**What biaxial strain in the (110) plane brings BaS3 (P-42_1m) to the wanted mean nearest-neighbour distance**

We look for the biaxial strain in the (110) plane that brings the mean nearest-neighbour distance of BaS3 (P-42_1m) to 2.353 Å, allowing a deviation of 0.001 Å. Each run uses PBEsol in Quantum ESPRESSO. We are restricted to runs at -3, -2, -1 and 0 %.

The search begins with a run at 0 %, which gives 2.358 Å. It is known that stretching a crystal usually moves its atoms apart. Since the value so far is too high, this points the search toward -2 %, and that setting gives 2.347 Å. From a straight line through the two latest points, the target should be near -0.9 %. At -1 %, the nearest possible setting, we get 2.353 Å. This meets the target of 2.353 Å within the tolerance, and the search ends.

To close, the runs are gathered in one table, kept in the order in which they were made.

| strain (%) | mean nearest-neighbour distance (Å) |
|---|---|
| 0 | 2.358 |
| -2 | 2.347 |
| -1 | 2.353 |